At what biaxial strain in the (001) plane does the mean nearest-neighbour distance of BaHf2PbO6 (P4/mmm) reach 2.237 Å, to within 0.002 Å? We answer this with r2SCAN calculations in the unnamed plane-wave code. Calculations are available only at -2.4, -1.6, -0.8 and 0 %, so the answer has to be one of these settings.

The search opens with a run at 0 %, which gives 2.249 Å. With the value too high, the relevant fact is that stretching a crystal usually moves its atoms apart. Accordingly the next run uses -1.6 %, giving 2.224 Å. From a straight line through the two latest points, the target should lie at roughly -0.77 %. A run at -0.8 %, the nearest setting to this, yields 2.236 Å. This is within the tolerance, so the search ends here.

The runs described above are listed below in the order in which they were carried out.

```
strain (%)  mean nearest-neighbour distance (Å)
0                                         2.249
-1.6                                      2.224
-0.8                                      2.236
```